Finding the right strain along [110] under uniaxial stress for a chosen uniaxial stress in Ba2SnPbO6 (P4/mmm)

At which strain along [110] under uniaxial stress does the uniaxial stress of Ba2SnPbO6 (P4/mmm) reach -1.106 GPa, to within 0.200 GPa? Calculations with r2SCAN in VASP can answer that. Runs are possible at -1, -0.5, +0.5 and +1 %, and at no other settings.

At +0.5 %, the starting point, the result is 1.105 GPa. It is well established that more stretching needs more tensile stress. Given that the current value is too high, -0.5 % is the natural next choice, and it yields -1.151 GPa. With that, the target of -1.106 GPa is met within the tolerance after two runs.